A screen of films with (10-10) faces for a chosen electron affinity

We search 11 films with (10-10) faces for one with an electron affinity of 5.1 eV to within 0.1 eV. Candidates are calculated one after another using HSE06@PBE in GPAW 26.7.0. Relaxation of the crystal structures had been carried out earlier, with PBEsol.

For each candidate, the band gap from earlier calculations is given in the table below.

```
candidate	crystal structure	film	band gap (eV)
SiO2(10-10)	–	7 Å, O at the surface	4.0
CsRbCl2(10-10)	P-3m1	4.0 Å	5.7
InN(10-10)	–	12 Å, In at the surface	0.7
AlN(10-10)	wurtzite	5.4 Å	3.8
BN(10-10)	wurtzite	11.0 Å	5.3
Al6SbAs3P2(10-10)	P31m	18.1 Å	2.1
Ga4InN5(10-10)	–	14 Å, In at the surface	1.6
CdSe(10-10)	wurtzite	18.6 Å	1.7
Al5InSeC3S2(10-10)	–	10 Å, In at the surface	1.7
Ga5InN6(10-10)	P31m	9.7 Å	2.6
K2GeF6(10-10)	P-3m1	14.6 Å	8.3
```

Among films with (10-10) faces, a larger band gap has mostly gone together with a smaller electron affinity in earlier results, and the choice of candidates is guided by this.

We start with Ga5InN6(10-10), which gives 4.1 eV. With the result below the target, we continue with InN(10-10), whose band gap is smaller at 0.7 eV. It gives 5.1 eV. The search thus ends with this crystal, which meets the target within the tolerance.